## Finding a crystal with the right mean nearest-neighbour distance among crystals that contain bismuth

We have 8 crystals that contain bismuth, and we want the one whose mean nearest-neighbour distance comes to 2.24 Å, give or take 0.05 Å. Each candidate gets its own r2SCAN calculation in VASP.

To guide the choice we have the mean atomic mass for all candidates, as listed here.

<table>
<tr><th>candidate</th><th>structure</th><th>mean atomic mass (u)</th></tr>
<tr><td>La2Bi</td><td>I4/mmm</td><td>162.27</td></tr>
<tr><td>Al2BiSb</td><td>R3m</td><td>96.18</td></tr>
<tr><td>LiBiI4</td><td>Imma</td><td>120.59</td></tr>
<tr><td>GaIn2BiP2</td><td>P3m1</td><td>95.05</td></tr>
<tr><td>Bi5Sb3S12</td><td>Pm</td><td>89.74</td></tr>
<tr><td>RbK2Bi</td><td>Heusler</td><td>93.16</td></tr>
<tr><td>CsBiF4</td><td>R-3m</td><td>69.65</td></tr>
<tr><td>Li2BiSbO4</td><td>Pmma</td><td>51.08</td></tr>
</table>

Among crystals that contain bismuth, earlier results show that a higher mean atomic mass mostly comes with a larger mean nearest-neighbour distance. This guides which candidate we try next. We begin with Bi5Sb3S12. The calculation gives 2.59 Å. The result exceeds the target, so a lower mean atomic mass is needed. CsBiF4 has 69.65 u and gives 2.43 Å. The result exceeds the target. The next choice, Li2BiSbO4, has a lower mean atomic mass of 51.08 u and gives 2.14 Å. One thing to write down before we move on: this search finished without a hit. The rule we searched by and the numbers so far both point to a mean atomic mass between 51.08 u and 69.65 u, yet none of the candidates left untried has one in that range. Of everything we ran, Li2BiSbO4 came closest, at 2.14 Å.